The question here is which biaxial strain in the (001) plane gives ScBN2 (C2/m) a volume per atom of 9.61 Å³, to within 0.02 Å³. Calculations with PBE, run in VASP 6.6.1, are used to answer it. We can perform runs at -2.4, -1.2, 0, +1.2 and +2.4 %, but at no other settings.

A first calculation at 0 % returns 9.40 Å³. Because stretching a crystal usually gives it more volume, a result that is too low tells us which side to search next. The protocol takes +1.2 % and obtains 9.51 Å³. The last two runs, joined by a straight line, point to roughly +2.3 %. The closest setting that can be used is +2.4 %, and it yields 9.62 Å³. That is within the tolerance, and no further run is needed.